# Finding the biaxial strain in the (100) plane at which MoO3 (Cmcm) reaches a target density

We look for the biaxial strain in the (100) plane that brings the density of MoO3 (Cmcm) to 4.76 g/cm³ (tolerance 0.01 g/cm³), using r2SCAN+rVV10 in VASP 6.6.1. Runs are possible only at -1.6, -0.8, 0, +0.8 and +1.6 %.

The first run, at 0 %, gives 4.89 g/cm³. The value so far is too high. Since stretching a crystal usually lowers its density, the next run uses +1.6 %. It gives 4.75 g/cm³. The run at +1.6 % gives 4.75 g/cm³, close enough to 4.76 g/cm³. That ends the search after two runs. To reach 4.76 g/cm³ exactly, interpolation suggests a setting of about +1.486 %.